Calculations with MEAM, carried out in LAMMPS 22 Jul 2025, are used to find the biaxial strain in the (0001) plane at which FePd (NiAs type) has a volume per atom of 13.46 Å³, to within 0.02 Å³. At settings other than -2, -1, 0, +1 and +2 %, no runs could be done.

Starting at 0 %, one obtains 13.65 Å³. It is known that stretching a crystal usually gives it more volume. With the current value too high, the search therefore moves to −2 %, where the result is 13.42 Å³. The runs at −2 % and 0 % lie on either side of the target, and −1 % is chosen between them. The calculation gives 13.53 Å³. The settings −2 % and −1 % are adjacent, and the target of 13.46 Å³ lies between their results, but neither result falls within the tolerance. The closer of the two is −2 %, with 13.42 Å³. Linear interpolation between them reaches the target at about −1.6 %.